# Finding the biaxial strain in the (001) plane that gives VPt2Si3 (Pmc2_1) a chosen strain normal to the plane

The question: at which biaxial strain in the (001) plane does the strain normal to the plane of VPt2Si3 (Pmc2_1) reach 0.752 %, within 0.200 %? Calculations with PBEsol in VASP answer it. Only the settings -2.4, -1.2, +1.2 and +2.4 % are open to us.

At +1.2 %, the first run yields −0.802 %. At this point the value is too low. A known fact helps here: a crystal that is stretched in a plane usually gets thinner across it. It points the search toward −2.4 %. The value for −2.4 % is 1.759 %. A straight line through the last two runs reaches the target at about −1.0 %. The nearest available setting is −1.2 %. It gives 0.848 %. This falls within the tolerance. No further runs are needed.